### A search among crystals that contain zinc for a chosen effective hole mass

We search 9 crystals that contain zinc for a crystal whose effective hole mass is 0.107 mₑ to within 0.020 mₑ. Each candidate is calculated separately with r2SCAN+SOC, using the unnamed plane-wave code. From earlier calculations we already know the band gap of every candidate, as the following table shows.

| candidate | band gap (eV) |
|---|---|
| ZnPbSeS (R3m) | 1.0 |
| ZnSiSbAs (I2_12_12_1) | 0.5 |
| ZnHgSe2 (Cm) | 0.3 |
| Zn3SeS2 (Imm2) | 2.3 |
| ZnBeTe2 (I-42d) | 2.1 |
| ZnCu2SiSeS3 (Cm) | 1.4 |
| ZnCd2HgSe4 (Cm) | 0.6 |
| ZnAlSbSe (R3m) | 0.4 |
| ZnHg2Te3 (C2) | 0.8 |

Earlier results for crystals that contain zinc show that those with a larger band gap mostly have a larger effective hole mass, and we use this to guide the choice. The search begins with ZnCu2SiSeS3, for which the effective hole mass is 0.587 mₑ. The value is too high. ZnHgSe2, whose band gap is smaller at 0.3 eV, comes next and gives 0.105 mₑ. This matches the target of 0.107 mₑ within the tolerance, so this crystal is the one we were looking for, found after two runs.